The aim is to identify, among 10 crystals that contain manganese, one whose volume per atom equals 12.561 Å³ within 0.600 Å³. Each candidate is calculated separately in VASP using PBEsol.

The following table lists the candidates together with their mean atomic mass, which is already known.

| candidate | structure | mean atomic mass (u) |
|---|---|---|
| MnHgTe2 | P-3m1 | 127.7 |
| NbVMn2O6 | R3 | 35.0 |
| HfMnGa2 | Cmmm | 93.2 |
| MnFe2NiGe2 | P3m1 | 61.8 |
| MnAg3 | Pmm2 | 94.6 |
| BaMnCu2 | P4/mmm | 79.8 |
| Ca2ZrMnBi4 | P-4m2 | 132.8 |
| MnAs | P6_3/mmc | 64.9 |
| VMn4Cr2W | R-3m | 69.8 |
| MnCdCoSi | P4mm | 63.6 |

For crystals that contain manganese, previous results show a tendency for the volume per atom to be larger where the mean atomic mass is higher. This is used to guide the search.

1. For the first candidate, MnFe2NiGe2, the calculation yields 11.754 Å³.
2. Too low. The search turns to MnAs, whose mean atomic mass of 64.9 u is higher, and finds 18.729 Å³.
3. That is too high, so the next candidate has a lower mean atomic mass: MnCdCoSi, at 63.6 u. It gives 12.926 Å³.

This crystal therefore meets the target of 12.561 Å³ within the tolerance and is the one sought.